Screening crystals that contain chlorine for a specified band gap

The question was which of 11 crystals that contain chlorine has a band gap of 3.88 eV, within 0.10 eV. The band gap was calculated with HSE06@PBE in GPAW, for one candidate at a time. Structural relaxation had been carried out beforehand with r2SCAN+D3(BJ). Below, each candidate is given with its mean atomic mass, which was known in advance.

```
candidate   structure  mean atomic mass (u)
CdCl2            R-3m                  61.1
AsCl3      P2_12_12_1                  45.3
Mg3ICl5          P31m                  41.9
HCl              I4mm                  18.2
HfSnCl8           P-1                  58.1
S3Cl2          P2_1/c                  33.4
Bi2IClO2       Pmn2_1                 102.1
HfSnCl8            P2                  58.1
Cd2I3Cl          R-3m                 106.8
Hg2ICl           I4mm                 140.9
SnCl4            P2/c                  52.1
```

For crystals that contain chlorine, a higher mean atomic mass has been found in earlier results to go mostly with a smaller band gap. The choice was guided by this. First, AsCl3 was calculated, with a result of 4.90 eV. To bring the result down, HfSnCl8 (P-1) was taken next, as its mean atomic mass of 58.1 u is higher. It gave 3.92 eV. This agrees with the target of 3.88 eV within the tolerance, and the search was concluded with this crystal. In total, two runs were made.